The aim is to find the biaxial strain in the (100) plane for which TaNbO4 (P2_1/c) has a density of 7.92 g/cm³, to within 0.01 g/cm³. Calculations with PBEsol, carried out in Quantum ESPRESSO 7.5, serve this purpose. The set of permitted settings comprises 0, +1.2, +2.4 and +3.6 % and nothing beyond these.

The search begins at 0 %, where the result is 8.02 g/cm³.

The result so far is too high. The relation that stretching a crystal usually lowers its density determines the side on which the search continues, and the calculation at +2.4 % yields 7.83 g/cm³.

Drawing a straight line through the two most recent runs gives an estimate of about +1.3 %. Of the available settings, +1.2 % lies nearest, and the run there gives 7.92 g/cm³.

This value lies within the tolerance, and the search concludes.

The table that follows lists each run in the order in which it was made.

| strain (%) | density (g/cm³) |
|---|---|
| 0 | 8.02 |
| 2.4 | 7.83 |
| 1.2 | 7.92 |